The aim is to find, among 10 crystals that contain aluminium, a crystal whose density is 4.098 g/cm³ within 0.100 g/cm³. Each candidate is calculated in turn with r2SCAN+rVV10 in the unnamed plane-wave code. The known mean atomic masses of the candidates are listed below.

```
candidate             mean atomic mass (u)
AlCu2BS4 (I-4)                       36.64
Al2RhIr (Heusler)                    87.27
Al3NiCuRu (Amm2)                     50.71
Al2B4AsN5 (Cm)                       20.18
AlGa5As6 (R3)                        68.76
Ga3AlN4 (P3m1)                       36.52
Al2Co (antifluorite)                 37.63
Sc4AlN5 (C2/m)                       27.68
YSc3AlN5 (R3m)                       32.08
AlBCS (P3m1)                         20.47
```

Within crystals that contain aluminium, mean atomic mass and density mostly rise together in earlier results, with a higher mean atomic mass giving a higher density. This guides which candidate comes next.

Calculated first, AlBCS gives a density of 2.808 g/cm³. The result is too low. Next is YSc3AlN5, whose mean atomic mass is higher at 32.08 u, and it gives 4.704 g/cm³. The last two results, joined by a straight line, suggest a mean atomic mass of about 28.37 u. Among the remaining crystals, Sc4AlN5 at 27.68 u is closest. It gives 4.281 g/cm³. Going by the results so far and the rule that guided the search, the wanted crystal should have a mean atomic mass between 20.47 u and 27.68 u. None of the untried candidates lies in that range, so the search ends here. The closest result came from Sc4AlN5, with 4.281 g/cm³.